The density of Al2GaAs2P (I-4m2) is to be brought to 3.720 g/cm³, within 0.006 g/cm³, by adjusting the biaxial strain in the (001) plane. Each run is a GFN1-xTB calculation in tblite. The settings open to calculation are restricted to 0, +1, +2 and +3 %.

A first run at 0 % gives 3.800 g/cm³. It is known that stretching a crystal usually lowers its density. With the current value too high, the appropriate next setting is therefore +1 %, giving 3.768 g/cm³.

Since the last step helped but fell short, the setting is taken further, to +3 %, where the result is 3.709 g/cm³. Since the results at +1 % and +3 % bracket the target, +2 %, which lies between the two, is tried next and gives 3.738 g/cm³. The search ends without a setting within the tolerance. Neighbouring settings +2 % and +3 % give results on either side of 3.720 g/cm³. Of these, +3 % is closer, with 3.709 g/cm³. Interpolating linearly places the target at about +2.6 %.